Searching over biaxial strain in the (001) plane for a target density of states near the Fermi level in YFeCu (Imma)

I looked for the biaxial strain in the (001) plane at which YFeCu (Imma) has a density of states near the Fermi level of 1.109 states/eV per atom, allowing 0.010 states/eV per atom either way, and used PBE in GPAW for every run. The settings are limited to -2, -1, 0, +1 and +2 %, so any run has to use one of them.

My first run was at 0 %. It gave 1.180 states/eV per atom.

The result lies above the target, but one run says nothing about the direction, so I added a run at −2 %. That gave 1.041 states/eV per atom.

Drawing a straight line through the last two results, I expected the target near −1.0 %. The closest setting I could use was −1 %, which gave 1.113 states/eV per atom.

Since this lies within the tolerance, no further runs were needed. The search took three runs in total.